### Finding a wanted mean nearest-neighbour distance among crystals of three elements

The task is to find which of 12 crystals of three elements has a mean nearest-neighbour distance of 2.7606 Å, within 0.0300 Å. The mean nearest-neighbour distance is calculated for one candidate at a time, with PBE in CP2K.

The table below gives the known mean atomic mass of each candidate.

| candidate | mean atomic mass (u) |
|---|---|
| MoSiC2 (P3m1) | 37.01 |
| Ga2SbP (P4/mmm) | 73.05 |
| CoNiO2 (R-3m) | 37.41 |
| Nb3CN2 (C2/m) | 53.12 |
| Fe3HgC (Pm-3m) | 76.03 |
| Nb6As5P (C2) | 80.25 |
| PdPtSn2 (P-3m1) | 134.73 |
| Al6Cu2Ru (Cmmm) | 43.34 |
| Ga2InP3 (I-4m2) | 57.86 |
| PtIr3Si4 (P4mm) | 110.51 |
| Ga2AsP (F-43m) | 61.34 |
| W5MoN6 (P-6m2) | 91.60 |

The candidates are crystals of three elements. For such crystals of three elements, earlier results link a higher mean atomic mass with a larger mean nearest-neighbour distance in most cases. The choice relies on this link.

1. The opening candidate is Al6Cu2Ru, with a result of 2.5213 Å.
2. The value falls short. A higher mean atomic mass should help. Ga2SbP has 73.05 u and gives 2.7582 Å.

This crystal is the one sought. The search ends.